**Biaxial strain in the (0001) plane as a means to set the minimum direct gap of LaCl3 (P6_3/m)**

Using PySCF 2.15.1 with HSE06, we search for the biaxial strain in the (0001) plane that brings the minimum direct gap of LaCl3 (P6_3/m) to 5.81 eV within 0.01 eV. Geometries come from an earlier relaxation with PBE. The accessible settings are restricted to -2.4, -1.6, -0.8 and 0 %.

At -2.4 %, the result is 5.87 eV. The first run, at an extreme setting, gave a value too high, so only settings on one side remain. -1.6 % is next and gives 5.81 eV. This is within tolerance, and the search ends.